At which biaxial strain in the (001) plane does RbK2Mn2F7 (I4/mmm) reach a band gap of 2.334 eV, within 0.010 eV? We determine this by r2SCAN calculations with the unnamed plane-wave code. In this protocol, the allowed settings are fixed to 0, +0.5, +1 and +1.5 %. Intermediate settings cannot be run.

We begin with +1.5 %, which yields 2.417 eV. The first run used a setting at one end of the available range, and its result came out too high. Only settings on one side are left to try, so the next run uses +0.5 %. It gives 2.311 eV. The runs at +0.5 % and +1.5 % lie on either side of the target. A run at +1 %, between them, gives 2.365 eV. Since +0.5 % and +1 % are adjacent settings and their results lie on opposite sides of the target of 2.334 eV, the search cannot go further. Neither is close enough. Of the two, +0.5 % comes nearer, giving 2.311 eV. Drawing a straight line between the two results, the target would lie at about +0.71 %.